Calculations with PBEsol in VASP 6.6.1 were used to find at which biaxial strain in the (001) plane the in-plane stress of AlGa3P4 (P-43m) came to −1.58 GPa, within 0.30 GPa. Only -2.4, -1.2, +1.2 and +2.4 % were available as settings for the runs.

The search began at +2.4 %, which gave 3.05 GPa.

The last value was too high. The next setting, +1.2 %, was taken from the side indicated by the fact that more stretching needs more tensile stress, and the run gave 1.59 GPa.

From the last two runs, a linear estimate placed the target near −1.4 %. The closest setting that could be used was −1.2 %, where the value was −1.72 GPa.

With −1.72 GPa at −1.2 %, the target was met and the search stopped after three runs.